Determination of the biaxial strain in its plane that yields a prescribed electron affinity in Zr2Hf2Se3S5 (single layer)

Calculations with PBE in GPAW 26.7.0 are used to find the biaxial strain in its plane for which Zr2Hf2Se3S5 (single layer) attains an electron affinity of 5.159 eV, to within 0.007 eV. The settings considered here are restricted to -1.5, 0, +1.5 and +3 %.

At 0 %, a value of 5.209 eV is obtained. As the value lies above the target and one run alone does not indicate the trend, +3 % is tried next, giving 5.117 eV. From a straight line through the two most recent results, the target is expected at about +1.6 %. The run is made at +1.5 %, the nearest available setting, and gives 5.161 eV. With this value, the target of 5.159 eV is met within the tolerance, so the search was ended after three runs.